Find the biaxial strain in the (001) plane that brings the Drude plasma energy of TiAl (P4/mmm) to 4.78 eV within 0.02 eV. Calculations use PBEsol in VASP. The runs are restricted to -1.5, 0, +1.5 and +3 %, and no other settings are available.

The first run, at 0 %, gives 4.93 eV.

The result is too high. To find the direction a second run is needed: at +3 % it gives 4.77 eV.

That is close enough to the target, so we stop here.

Interpolation between the runs puts the exact value of 4.78 eV at about +2.81 %.